Here is how I looked for the biaxial strain in the (0001) plane that brings the density of Ag2PbAsI (P3m1) to 7.478 g/cm³, within 0.010 g/cm³. All runs used PBE+D3 in CP2K. Runs are possible at -1.5, -0.75, 0, +0.75 and +1.5 % and at no setting in between.

First I tried 0 % and got 7.431 g/cm³. With the current value too low, and given that stretching a crystal usually lowers its density, the sensible next step was -1.5 %. It produced 7.529 g/cm³. A linear estimate from the last two runs gives about -0.72 %. Running at -0.75 %, the nearest setting available, gave 7.480 g/cm³. That was close enough, so the search ended after three runs.